Here the search runs over 13 crystals of space group C2. The aim is a volume per atom of 17.56 Å³, within 0.60 Å³, and each candidate is calculated separately with PET-MAD-S 1.6 in UPET 0.3.1. For every candidate the mean atomic mass is already known, and the table below lists it.

| candidate | mean atomic mass (u) |
|---|---|
| Al2GaIn2As5 | 73 |
| Ti3MoSi2C6 | 31 |
| Si5Ge2C3 | 32 |
| In2AsP | 84 |
| Ta4RuOs3 | 174 |
| MgAlInTe2S2 | 69 |
| Al8CoCu3 | 39 |
| Al2In2SeS5 | 52 |
| GaIn3Cd2S8 | 64 |
| TiMoSi2Ge2 | 58 |
| Si2Ge3SnN8 | 36 |
| Si3Ge5Pb2 | 86 |
| Re2N3F3 | 59 |

The choice is guided by what earlier results show for crystals of space group C2: a higher mean atomic mass usually comes with a larger volume per atom.

1. The first candidate is Si5Ge2C3, whose volume per atom comes out as 13.85 Å³.
2. Too low. Following the rule of thumb, we choose Al2In2SeS5, whose mean atomic mass of 52 u is higher, and find 20.27 Å³.
3. A straight line through the last two points meets the target at a mean atomic mass of about 44 u. The nearest candidate left, Al8CoCu3 with 39 u, gives 14.19 Å³.

At this point the search ends without a match. The results so far, together with the rule that guided the search, indicate that the crystal we want should have a mean atomic mass between 39 u and 52 u. None of the untried candidates falls in that range. The closest result came from Al2In2SeS5, at 20.27 Å³.